This search looked for a shear modulus of 64.1 GPa, within 5.0 GPa, among 14 crystals of space group P-3m1. The shear modulus was computed candidate by candidate with PET-OMat-S in UPET. Values of mean nearest-neighbour distance for all candidates were available from earlier calculations and are tabulated below.

```
candidate	mean nearest-neighbour distance (Å)
HfPdTe4	2.8041
TaRu9W2	2.7137
In4NiCu7	2.6414
LuY2Cd3	3.2027
Sc2TiRu3	2.7017
In2CuAu	2.6979
Al6CoCu2	2.4452
HfRu2N3	2.1383
Ti3MoSi2	2.5831
AuPd5Sn6	2.7770
In2Cu9Sn	2.7207
Co6Pd	2.4653
TaNbC	2.1941
Ti3MoGe2	2.6209
```

Among crystals of space group P-3m1, a larger mean nearest-neighbour distance had mostly gone with a lower shear modulus in earlier results. The search used this as a guide, within crystals of space group P-3m1 only.

1. First, Ti3MoGe2 was calculated. Its shear modulus came out as 53.3 GPa.
2. Since the value fell short of the target, Ti3MoSi2 was chosen for its smaller mean nearest-neighbour distance of 2.5831 Å. Its result was 61.3 GPa.

The match was found here, after two runs.